# Which of the crystals that contain praseodymium has the wanted shear modulus

Which of 14 crystals that contain praseodymium has a shear modulus of 94.26 GPa, within 3.00 GPa? The shear modulus is calculated with PET-OMat-S in UPET, one candidate at a time.

Known values of the volume per atom, from earlier calculations:

<table>
<tr><th>candidate</th><th>structure</th><th>volume per atom (Å³)</th></tr>
<tr><td>PrRu3C2</td><td>P6/mmm</td><td>13.038</td></tr>
<tr><td>PrCu3C2</td><td>P6/mmm</td><td>12.176</td></tr>
<tr><td>LaPr3Mg8</td><td>P-4m2</td><td>27.685</td></tr>
<tr><td>LaPrAl2Si2</td><td>Imm2</td><td>22.536</td></tr>
<tr><td>PrNi2Si3</td><td>P6/mmm</td><td>14.883</td></tr>
<tr><td>PrMn3C2</td><td>P6/mmm</td><td>11.306</td></tr>
<tr><td>PrCdAu</td><td>P6_3/mmc</td><td>24.607</td></tr>
<tr><td>PrAlSO2</td><td>P4/mmm</td><td>14.105</td></tr>
<tr><td>PrRh3C2</td><td>P6/mmm</td><td>13.204</td></tr>
<tr><td>PrY</td><td>R-3m</td><td>34.112</td></tr>
<tr><td>PrMnSO2</td><td>P4/mmm</td><td>15.144</td></tr>
<tr><td>PrFeS3</td><td>cubic perovskite</td><td>18.921</td></tr>
<tr><td>PrTl3</td><td>Cu3Au type</td><td>28.872</td></tr>
<tr><td>PrVSO2</td><td>P4/mmm</td><td>15.309</td></tr>
</table>

Among crystals that contain praseodymium, a larger volume per atom has mostly gone with a lower shear modulus in earlier results. The choice follows this trend.

First: PrNi2Si3. Result: 59.80 GPa. The last result is too low. A smaller volume per atom points to PrMn3C2 (11.306 Å³), which gives 93.73 GPa. With 93.73 GPa, PrMn3C2 meets the target of 94.26 GPa.